# The strain along [110] under uniaxial stress at which Na2Mn2SbAs (P4mm) reaches a given uniaxial stress

We seek the strain along [110] under uniaxial stress at which Na2Mn2SbAs (P4mm) has a uniaxial stress of 0.748 GPa, to within 0.200 GPa, and determine it with PBEsol calculations in VASP. Only a discrete set of settings can be examined here, namely -2.4, -1.2, +1.2 and +2.4 %.

The search starts at -2.4 %, where the calculation gives -1.666 GPa.

It helps here to recall that more stretching needs more tensile stress. The value obtained so far is too low, so the next run uses +1.2 %, on the side this indicates, and yields 0.745 GPa. That is within the tolerance, and the search stops here.